The thickness of a film with (110) faces that gives CuW (P4/mmm) a chosen mean nearest-neighbour distance

The task is to find a thickness of a film with (110) faces for CuW (P4/mmm). At that thickness of a film with (110) faces, the mean nearest-neighbour distance should be 2.602 Å, within 0.003 Å. Calculations with PBE in VASP 6.6.1 answer this. The settings at which a calculation may be performed are restricted to 3.7, 7.5, 11.2 and 14.9 Å.

A first calculation at 11.2 Å gives 2.589 Å. The value is too low. With one run, the direction is open. A second run at 3.7 Å yields 2.536 Å. The last step went the wrong way. So the next run is on the other side, at 14.9 Å. It gives 2.600 Å. The target is 2.602 Å, and this is within the tolerance. We stop here.

The table below lists every run. The runs appear in the order in which they were made.

```
thickness (Å)  mean nearest-neighbour distance (Å)
11.2                                         2.589
3.7                                          2.536
14.9                                         2.600
```